The question here is at which biaxial strain in the (100) plane the volume per atom of ZnHgTeSe (Pmm2) reaches 30.338 Å³, within 0.040 Å³, and calculations with PBE in VASP are used to answer it. It should be kept in mind that the available settings are restricted to -1, -0.5, 0, +0.5 and +1 %, and no calculation can be performed between or beyond them.

A first calculation at 0 % yields 29.963 Å³. It is known that stretching a crystal usually gives it more volume. With the current value too low, this fixes the side on which the search must continue, and the run with +0.5 % returned 30.138 Å³. Drawing a straight line through the last two points, one expects the target near +1.07 %. The run at +1 %, the nearest setting to this, yields 30.319 Å³. This meets the target: at +1 % the result is 30.319 Å³, after three runs in all.

The runs described above are collected in the following table in the order in which they were carried out.

| strain (%) | volume per atom (Å³) |
|---|---|
| 0 | 29.963 |
| 0.5 | 30.138 |
| 1 | 30.319 |